### Matching a target elastic constant C44 within a set of crystals of two elements

Which of 12 crystals of two elements has an elastic constant C44 of 145 GPa, within 2 GPa? Candidates are calculated one after another with r2SCAN+D3(BJ), run in GPAW. Earlier calculations give the following values of volume per atom for the candidates.

```json
[
  {"candidate": "HfTe2", "structure": "CdI2 type", "volume per atom (Å³)": 30.566},
  {"candidate": "HgCl", "structure": "I4/mmm", "volume per atom (Å³)": 27.134},
  {"candidate": "TiTe2", "structure": "CdI2 type", "volume per atom (Å³)": 26.774},
  {"candidate": "GaP", "structure": "wurtzite", "volume per atom (Å³)": 20.301},
  {"candidate": "SnCl4", "structure": "P-43m", "volume per atom (Å³)": 29.651},
  {"candidate": "BP", "structure": "wurtzite", "volume per atom (Å³)": 11.552},
  {"candidate": "HgBr", "structure": "I4/mmm", "volume per atom (Å³)": 30.366},
  {"candidate": "HgI2", "structure": "P4_2/nmc", "volume per atom (Å³)": 41.169},
  {"candidate": "Li3As", "structure": "Fm-3m", "volume per atom (Å³)": 13.848},
  {"candidate": "Li2S", "structure": "antifluorite", "volume per atom (Å³)": 15.092},
  {"candidate": "SrTe", "structure": "rock salt", "volume per atom (Å³)": 37.011},
  {"candidate": "CdS", "structure": "zinc blende", "volume per atom (Å³)": 24.927}
]
```

Earlier results for crystals of two elements show that those with a larger volume per atom mostly have a lower elastic constant C44. This was used to guide the choice.

The first candidate is HgI2, with an elastic constant C44 of 7 GPa.

The value lies below the target. A smaller volume per atom is therefore sought, and BP, at 11.552 Å³, gives 145 GPa.

This crystal meets the target. The search was completed in two runs.